The question is at which share of As replaced by P the volume per atom of AlAs (zinc blende) comes to 22.627 Å³, within 0.100 Å³. It was answered by calculations with MACE-MPA-0 using MACE. Only the values 0, 25, 50, 75 and 100 % can be sampled in the calculations.

The first run, at 50 %, gave 21.942 Å³. As the value was too low and the direction of change was not yet known, a second run was made at 75 %. It gave 21.285 Å³. A straight line through the last two runs reaches the target at about 24 %. The nearest available setting, 25 %, gave 22.647 Å³. As this falls within the tolerance, no further settings were examined.